At what biaxial strain in the (10-10) plane does NaZr2BiO6 (R3) have an electronic permittivity of 5.188, within 0.009? Calculations with PBEsol in the unnamed plane-wave code answer this. Calculations are available only at the following settings: -2, -1, 0, +1 and +2 %.

The search begins at 0 %, with a result of 5.271. This is too high. A single run does not show which way to go, so a second run is made at -2 %. It gives 5.360.

Drawing a straight line through the two latest results puts the target near +1.9 %. At +2 %, the nearest setting, the result is 5.189. That result meets the target of 5.188 within the tolerance, so no further runs are needed.